### Screening crystals of two elements by transverse speed of sound

Which of 14 crystals of two elements has a transverse speed of sound of 1.2 km/s, within 0.1 km/s? We calculate the transverse speed of sound with PBE in VASP, one candidate at a time.

The mean atomic mass is known for all candidates. The table collects it.

| candidate | structure | mean atomic mass (u) |
|---|---|---|
| SiO2 | P6_222 | 20.03 |
| AgPd | P4/mmm | 107.15 |
| TaCo3 | Cu3Au type | 89.44 |
| AgAu3 | Cu3Au type | 174.69 |
| VN | WC type | 32.47 |
| CrW | Cmmm | 117.92 |
| RuSi | P2_13 | 64.58 |
| CuRu3 | P4/mmm | 91.69 |
| BaTe | rock salt | 132.47 |
| NbCd3 | Cu3Au type | 107.53 |
| AgW3 | P2/m | 164.85 |
| HgO | P3_121 | 108.29 |
| Li3Bi | P6_3/mmc | 57.45 |
| FeCo3 | Cu3Au type | 58.16 |

For crystals of two elements, earlier results link a higher mean atomic mass to a lower transverse speed of sound in most cases. We let this steer the search.

For Li3Bi, our first candidate, the transverse speed of sound is 2.2 km/s. The value is too high. Next comes TaCo3, whose mean atomic mass of 89.44 u is higher, and it gives 3.3 km/s. TaCo3 goes the wrong way. The rule of thumb fails here, and other factors besides the mean atomic mass matter. We need a lower value, so we choose AgW3, with a higher mean atomic mass of 164.85 u. Its result is 2.1 km/s. Since the value lies above the target, we move to a higher mean atomic mass and take AgAu3, at 174.69 u. It yields 1.2 km/s. This is the crystal we are looking for, so the search stops here.